The static permittivity of ZrHfO4 (P-4m2) should come to 54.01, within 2.00. The question is which biaxial strain in the (110) plane achieves this. Runs with PBEsol in VASP are used to find out. The search is limited to -1.6, -0.8, 0 and +0.8 %. Runs cannot be made at any other setting.

First run: at -0.8 %, the value is 45.79. The value is below the target. One run does not show which way to go. So a second run is made at -1.6 %, giving 39.75. A linear estimate from the last two runs points to about +0.29 %. The closest setting that can be used is 0 %. The result there is 55.30. This is within the tolerance. The search ends.